We searched for the biaxial strain in the (0001) plane that brought the minimum direct gap of WMoS4 (R3m) to 1.44 eV, within 0.03 eV, using PBE+D3(BJ) calculations in VASP. Runs were limited to -2.4, -1.2, 0, +1.2 and +2.4 %, and the answer was sought among these settings only.

Starting at 0 %, the calculation returned 1.56 eV. The value was above the target. Since a single run gave no direction, we tried −1.2 % next, which gave 1.71 eV.

The last two runs, joined by a straight line, pointed to about +1.0 %. The next run was therefore made at +1.2 %, the nearest available setting, and gave 1.42 eV. This was close enough to the target, and we stopped the search at that point.